Calculations with optB86b-vdW in VASP 6.6.1 were used to determine the strain along [001] under uniaxial stress at which Li2MgZrO4 (I-4m2) attains a volume per atom of 10.008 Å³, within 0.010 Å³. Only the settings -0.8, 0, +0.8 and +1.6 % are accessible in the present set of runs.

A first calculation at 0 % results in 9.932 Å³. At this stage the result was too low. It is known that stretching a crystal usually gives it more volume, so +0.8 % was chosen next, giving 9.986 Å³. Moving further in the same direction, to +1.6 %, yields 10.039 Å³. No setting reached the target of 10.008 Å³. The neighbouring settings +0.8 % and +1.6 % bracket it, but neither result lies within the tolerance. The closest is +0.8 %, with 9.986 Å³, and linear interpolation between the two results places the target at about +1.13 %.